**Finding the biaxial strain in the (0001) plane at which Ga6In2Se5S3 (P3m1) reaches a given minimum direct gap**

At which biaxial strain in the (0001) plane does the minimum direct gap of Ga6In2Se5S3 (P3m1) come to 1.29 eV, to within 0.02 eV? We answer this question with r2SCAN+D3(BJ) calculations in GPAW. The search is restricted to the settings at which runs can be performed, namely -2.25, -1.5, -0.75 and 0 %.

At 0 %, the initial run gives 1.15 eV.

The first run was placed at one end of the range of settings, and its result came out too low. Only settings on one side are left to try, so the search moves to -0.75 %, which gives 1.30 eV. This value is close enough to 1.29 eV, and the search is complete after two runs.